### Finding a given density among crystals of space group I-4m2

Task: find which of 11 crystals of space group I-4m2 has a density of 2.770 g/cm³, within 0.100 g/cm³. Density calculated one candidate at a time with SevenNet-0 in SevenNet 0.13.0.

Candidates with their known mean atomic mass:

```json
[
  {"candidate": "SrMnAgAs2", "mean atomic mass (u)": 80.05},
  {"candidate": "TaAlSiGeO8", "mean atomic mass (u)": 36.39},
  {"candidate": "ZrSiGeSnO8", "mean atomic mass (u)": 36.55},
  {"candidate": "SrMnAuAs2", "mean atomic mass (u)": 97.87},
  {"candidate": "GeBiSbS4", "mean atomic mass (u)": 75.94},
  {"candidate": "Si5Ge", "mean atomic mass (u)": 35.51},
  {"candidate": "BaNbMnP2", "mean atomic mass (u)": 69.42},
  {"candidate": "Mg4SbI2N", "mean atomic mass (u)": 60.85},
  {"candidate": "SrMnCuAs2", "mean atomic mass (u)": 71.19},
  {"candidate": "HfNiRuSi2", "mean atomic mass (u)": 78.88},
  {"candidate": "In2BAs2P", "mean atomic mass (u)": 70.21}
]
```

Earlier results for crystals of space group I-4m2 show that a higher mean atomic mass mostly goes with a higher density. This guides the choice of candidates here. First candidate: BaNbMnP2. Density: 5.603 g/cm³. Above target. The next candidate, Si5Ge, has a lower mean atomic mass of 35.51 u and returns 2.823 g/cm³. This is the crystal sought. Search closed.